# Finding a crystal with a target band gap among crystals that contain nitrogen

The task is to find, among 11 crystals that contain nitrogen, a crystal with a band gap of 3.840 eV within 0.080 eV. We calculate one candidate after another with MS2, using GPAW 26.7.0. The crystal structures come from an earlier relaxation with PBEsol. The following table gives the mean atomic mass for each candidate, which is known before the search.

| candidate | structure | mean atomic mass (u) |
|---|---|---|
| TaMoN2 | P-6m2 | 76.2 |
| ScAlInN3 | P3m1 | 38.1 |
| CdGeN2 | P3m1 | 53.3 |
| Ti2WCN2 | Imm2 | 53.3 |
| ScAlN2 | P4/mmm | 25.0 |
| YAlN2 | P-4m2 | 36.0 |
| Al2Ga2PN3 | Pm | 33.3 |
| Si3N4 | Fd-3m | 20.0 |
| Ga5As3N2 | C2 | 60.1 |
| Y4ScInN6 | P-6m2 | 50.0 |
| Ga5Sb3N2 | C2 | 74.2 |

The choice follows a trend from earlier results. In crystals that contain nitrogen, the band gap is mostly smaller when the mean atomic mass is higher. We start with Ti2WCN2, whose band gap comes out at 0.000 eV. The value falls short of the target. We therefore try Si3N4, which has a lower mean atomic mass of 20.0 u, and obtain 3.819 eV. That is close enough to 3.840 eV, and the search ends with this crystal.